To find which of 12 crystals that contain tin comes within 0.2 eV of a band gap of 2.9 eV, I ran HSEsol in VASP for one candidate at a time. These values rest on structures relaxed with r2SCAN.

Each candidate's mean atomic mass is known beforehand and listed here.

```
candidate   structure  mean atomic mass (u)
Hf2SiSnO8       I-4m2                 52.65
Ge2Sn3C3          R3m                 67.18
CsSnIBr2       P4/mmm                107.67
ZrPtSn2Se8       C2/m                 96.29
SiSn2N4        spinel                 45.93
SnPb            P-6m2                162.95
HfSnO4           Cmmm                 60.20
GeSn4PbTe6       C2/m                126.69
MgAg2SnSe4      I-42m                 84.33
Sn4PbTe3S2       I4mm                112.90
Ge5SnN8            Pm                 42.42
Sn5Te3Se2        R-3m                113.43
```

Earlier results for crystals that contain tin show that those with a higher mean atomic mass mostly have a smaller band gap. I used this to choose the candidates. GeSn4PbTe6 comes first. The calculation gives 0.4 eV. That is too low, so the next candidate has a lower mean atomic mass: Ge2Sn3C3, at 67.18 u. It gives 0.0 eV. Contrary to expectation from mean atomic mass, the result for Ge2Sn3C3 lies further from the target. The search continues with another candidate. Since the value is too low, the next choice is Ge5SnN8, whose mean atomic mass is lower at 42.42 u. The result is 3.0 eV. The result for Ge5SnN8, 3.0 eV, meets the target of 2.9 eV. That took three runs.